## Finding the biaxial strain in the (010) plane that gives TiTaAl3Co (Amm2) the desired volume per atom

This section follows a search for the biaxial strain in the (010) plane that brings the volume per atom of TiTaAl3Co (Amm2) to 15.092 Å³, with a tolerance of 0.020 Å³, based on PET-OMat-S runs in UPET. Runs are available at 0, +0.75, +1.5 and +2.25 % and at no other settings, which means the setting in question can only be one of these.

The initial run is made at +1.5 % and gives 15.183 Å³. It is known that stretching a crystal usually gives it more volume. With the current value too high, this pointed the search toward 0 %, and the run there gave 14.985 Å³.

Drawing a straight line through the two most recent points puts the target at roughly +0.81 %, and the run at +0.75 %, the nearest available setting, yields 15.086 Å³. Since the value is within the tolerance, the search ends at this run, having used three runs in total.